**Search over biaxial strain in the (001) plane for the minimum direct gap of GeN2 (Pa-3)**

At which biaxial strain in the (001) plane does GeN2 (Pa-3) have a minimum direct gap of 3.43 eV? Tolerance 0.01 eV. Runs use r2SCAN+D3(BJ) in the unnamed plane-wave code. Settings are limited to 0, +0.5, +1 and +1.5 %. Other values cannot be run.

First run at 0 %: 3.54 eV. The first run used the setting at one end of the range. Its value was too high. Only settings on one side are left, so +1 % is next. It gives 3.34 eV. By a straight line through the last two points, the target lies at about +0.55 %. The run at +0.5 %, the closest setting available, gives 3.44 eV. This is within the tolerance of the target. The search ends.